At which pressure does the density of LiCoO2 (R-3m) reach 5.13 g/cm³, within 0.01 g/cm³? We answer this with WC calculations in GPAW 26.7.0. The calculations can be set up for the following settings and no others: 0, 1.5, 3 and 6 GPa.

Starting at 0 GPa gives 5.04 g/cm³. It is known that pressure raises the density. The value so far is too low, so the next run uses 3 GPa, with a result of 5.13 g/cm³. The deviation from the target of 5.13 g/cm³ is within the tolerance, so no further runs are needed.